At which pressure does the lattice parameter c of Co4Si3Ge (R3) hit 7.7743 Å, within 0.0040 Å? We find out by running PBE calculations in Quantum ESPRESSO. Keep in mind that the calculations can only be done at 0, 2.5, 5 and 7.5 GPa.

First up is 0 GPa, giving 7.8013 Å. So far the result is too high. We know that pressure usually shortens the lattice parameters, so that points to 2.5 GPa as the next setting. It gives 7.7716 Å. Done. At 2.5 GPa the result is 7.7716 Å, close enough to 7.7743 Å, and it took two runs. Exactly 7.7743 Å would fall at about 2.27 GPa, going by interpolation between the runs.